The surface energy of BaSi2 (P6/mmm) should come to 0.533 J/m², within 0.010 J/m². The question is which thickness of a film with (11-20) faces achieves this, and PBEsol calculations in the unnamed code settle it. The calculations could be run only at 4.1, 8.2, 12.3 and 16.4 Å.

We start at 4.1 Å. The result is 0.685 J/m².

The first result, from an end of the range, was too high. All remaining settings lie on one side of it. The next choice is 8.2 Å. That run returns 0.535 J/m².

This meets the target closely enough, and the search ends.